Target: a minimum direct gap of 2.43 eV, within 0.20 eV, among 14 crystals that contain hydrogen. Candidates are calculated one at a time with r2SCAN+D3(BJ) in VASP 6.6.1.

The formation energy of each candidate is known from earlier calculations:

```
candidate          formation energy (eV/atom)
ScHO2 (Cmc2_1)                        −2.8647
TeH2C6S2I2 (P-1)                       0.2302
H7C14N2F (P-1)                        −0.0434
H5SeC9ClO (P-1)                       −0.1243
SrPbH4 (P4/nmm)                       −0.2032
ZnCdH4O4 (P2/m)                       −1.2209
H7C14N2Cl (P-1)                        0.0206
SiH (P-3m1)                            0.0449
H2C9S2N2Cl2 (P-1)                      0.0181
H4C5 (P2_1/c)                         −0.0595
TeH3C4 (P2_1/c)                        0.1764
H2O (I4_1/amd)                        −1.0653
K2ZnSiH8 (P3m1)                       −0.0626
PH2SeC8F3 (P-1)                       −0.2929
```

Guide for the choice: in earlier results on crystals that contain hydrogen, those with a higher formation energy mostly had a smaller minimum direct gap.

1. Candidate 1, H2C9S2N2Cl2: minimum direct gap 1.42 eV.
2. Below target. PH2SeC8F3, whose formation energy is lower at −0.2929 eV/atom, gives 1.67 eV.
3. From a straight line through the last two points, the target corresponds to a formation energy of about −1.2383 eV/atom. ZnCdH4O4, at −1.2209 eV/atom, comes nearest among those left and yields 2.61 eV.

This crystal satisfies the search for 2.43 eV. Total: three runs.